For ZnO (rock salt), which share of Zn replaced by Mg brings the maximum zone-centre vibration frequency to 449.7 cm⁻¹, within 4.0 cm⁻¹? We calculate it with PBE, using SIESTA. Any run has to use one of 0, 25, 50, 75 and 100 %. Settings in between are not available.

We start at 75 % and get 499.3 cm⁻¹. This is above the target, and one run is not enough to know which way to move. At 50 % the result is 479.8 cm⁻¹. Drawing a line through the last two points puts the target near 11 %. We take 0 %, the closest option, and get 449.1 cm⁻¹. That is within the tolerance, so the search stops here.